Which of 11 crystals that contain potassium has a bulk modulus of 20.2 GPa, within 2.0 GPa? The bulk modulus is calculated for one candidate at a time with PET-MAD-S 1.6 in UPET.

For each candidate, the mean nearest-neighbour distance is already known from previous calculations. The table below shows these values.

| candidate | mean nearest-neighbour distance (Å) |
|---|---|
| K2SnPbH6 (P4/mmm) | 2.3556 |
| CsKCa2As2 (Pmmm) | 3.1630 |
| KMgF3 (cubic perovskite) | 2.1523 |
| K4HgAsP (R3m) | 2.9392 |
| K2PtF4 (P4/mmm) | 2.2075 |
| KSnBi (P6_3mc) | 3.2068 |
| KAgGeS3 (P2_1) | 2.4086 |
| K2ZnCdSb2 (P-6m2) | 3.0475 |
| K2MgCl2F2 (I4/mmm) | 2.2451 |
| RbK2Au3Sb2 (R3m) | 3.0474 |
| KYPt2As2 (Pmm2) | 2.6717 |

Among crystals that contain potassium, a larger mean nearest-neighbour distance has in earlier results mostly gone together with a lower bulk modulus. The search draws on this tendency. Starting with K2MgCl2F2, we obtain 28.0 GPa. The result exceeds the target. We therefore turn to KAgGeS3, whose mean nearest-neighbour distance of 2.4086 Å is larger. Its value is 23.2 GPa. The next candidate, KYPt2As2, has a larger mean nearest-neighbour distance of 2.6717 Å, since the last result was too high. It gives 71.3 GPa. With KYPt2As2, the search moves away from the target. The mean nearest-neighbour distance clearly does not account for everything. We proceed nonetheless. Since the value is too high, the next candidate should have a larger mean nearest-neighbour distance. For KSnBi (3.2068 Å), the result is 19.8 GPa. This lies within the tolerance. This crystal is the one that was sought.